At which pressure does the minimum direct gap of AlB3N4 (Pmm2) reach 2.790 eV, within 0.006 eV? Calculations with PBE+D3(BJ) in Quantum ESPRESSO 7.5 are used to find it. No settings other than 0, 0.5, 1, 1.5 and 2 GPa can be run.

The first run, at 2 GPa, gives 2.705 eV. Because the first run sat at the edge of the range and its value was too low, the search can only move in one direction. 1 GPa is next and yields 2.761 eV. The last two results, joined by a straight line, reach the target at about 0.48 GPa. At 0.5 GPa, the nearest available setting, the result is 2.789 eV. This matches the target within tolerance. Three runs in total.